We search among 10 crystals of space group P2/m for one whose volume per atom equals 12.82 Å³ to within 0.50 Å³. Each candidate is calculated in turn, using PBE in VASP. We already have the mean atomic mass for all candidates, and it is listed below.

\begin{tabular}{lr}
\hline
candidate & mean atomic mass (u) \\
\hline
NaLiNi2O4 & 26.41 \\
BaZrAl4Si4 & 44.88 \\
Sc2AlGa3N6 & 34.18 \\
NiAgAu2Sn4 & 129.42 \\
TaWMo2 & 139.17 \\
LaLuF6 & 53.48 \\
Zr3Ti3V2C4N4 & 38.95 \\
GeSnSb4Te8 & 121.37 \\
Nb4Co7Cu & 70.64 \\
ZnGaFe6 & 58.77 \\
\hline
\end{tabular}

Earlier results for crystals of space group P2/m show that those with a higher mean atomic mass mostly have a larger volume per atom as well. This trend guides the choice of which candidate to try next.

We start with ZnGaFe6, for which the calculation gives 12.18 Å³.

That result is too low, so a crystal with a higher mean atomic mass comes next: Nb4Co7Cu, whose mean atomic mass is 70.64 u. It gives 12.80 Å³.

This crystal is therefore the one the search was looking for.